## Tuning the uniaxial stress of ZrTi2PdSi4 (Pm) by strain along [010] under uniaxial stress

Calculations with PBEsol in VASP 6.6.1 were used to determine the strain along [010] under uniaxial stress for which ZrTi2PdSi4 (Pm) reaches a uniaxial stress of 4.42 GPa, within 0.40 GPa. The available runs are restricted to -3, -1.5, +1.5 and +3 %, and intermediate settings were not computed.

The search began at −3 %, where the value is −4.18 GPa.

So far the result is too low. Because more stretching needs more tensile stress, the search continued with −1.5 % and obtained −2.15 GPa.

A linear estimate from the last two runs points to about +3.4 %. We used +3 %, as near to this as possible, and found 4.24 GPa.

With this the target of 4.42 GPa is met within the tolerance, and the search is complete.